This section follows a search among 16 crystals that contain germanium for a minimum direct gap of 4.57 eV, within 0.20 eV, in which the candidates are calculated one at a time with optB86b-vdW in VASP 6.6.1. Before these calculations were made, the structures had been relaxed with a different method, PBEsol.

The mean atomic mass is already known for every candidate and is listed in the table below.

```
candidate	mean atomic mass (u)
Si3GeO8 (R3m)	24
Sr2ZrGeO6 (Amm2)	44
Mg2GeO4 (P-3m1)	26
Cs3LiGe4 (Pnma)	87
SiGe7 (C2/m)	67
SiGe (Pm)	50
Ru2SiGe (P2_1)	76
GeSnTe2 (Cm)	112
Si2Ge2Sn (Cm)	64
Ba2SiGeF12 (C2/m)	38
CsGeI3 (R3m)	117
GeTe (R3m)	100
K3LiGe4 (Pnma)	52
Ba2ZrGeO6 (Amm2)	53
ZrGePb2O6 (Amm2)	67
SiGe (wurtzite)	50
```

Earlier results for crystals that contain germanium show that those with a higher mean atomic mass mostly have a smaller minimum direct gap. This guides the choice among the candidates.

The search starts with K3LiGe4, and the result is 1.17 eV. To raise the result, a crystal with a lower mean atomic mass is chosen, namely Mg2GeO4 at 26 u, and it yields 3.53 eV. As the last result is too low, we move to Si3GeO8, whose mean atomic mass is lower at 24 u, and obtain 4.46 eV. This time the target is met: Si3GeO8 gives 4.46 eV, found after three runs.